We determine, with PW91 in VASP, the pressure at which MgB2 (P6/mmm) attains a c-axis product of resistivity and mean free path of 10.313 ×10⁻¹⁶ Ω m² to within 0.040 ×10⁻¹⁶ Ω m². Calculations are available only at 0, 3, 6 and 9 GPa.

A first calculation at 6 GPa yields 10.067 ×10⁻¹⁶ Ω m². This is too low, and one run does not show the direction, so a second run follows at 0 GPa. It gives 10.615 ×10⁻¹⁶ Ω m². From a straight line through the last two points, the target lies near 3.3 GPa. The run at 3 GPa, closest to it, yields 10.312 ×10⁻¹⁶ Ω m². The result lies within tolerance, so the search stops after three runs.

Runs are summarized below in the sequence in which they were carried out.

| pressure (GPa) | c-axis product of resistivity and mean free path (×10⁻¹⁶ Ω m²) |
|---|---|
| 6 | 10.067 |
| 0 | 10.615 |
| 3 | 10.312 |